Which biaxial strain in the (001) plane gives MnCuAs (P4/nmm) the in-plane stress we want

At what biaxial strain in the (001) plane does the in-plane stress of MnCuAs (P4/nmm) come to −2.5 GPa, to within 0.2 GPa? I looked for it with MACE-MPA-0, run in MACE. Any run would have to use one of -3, -1.5, +1.5 and +3 %.

At −1.5 %, the first result is −1.1 GPa. The current value is too high. The relevant fact here is that more stretching needs more tensile stress. Following it, the next setting is −3 %. That run gives −2.6 GPa. That is close enough to the target of −2.5 GPa, and I stopped there. For exactly −2.5 GPa, interpolation between the runs gives about −2.90 %.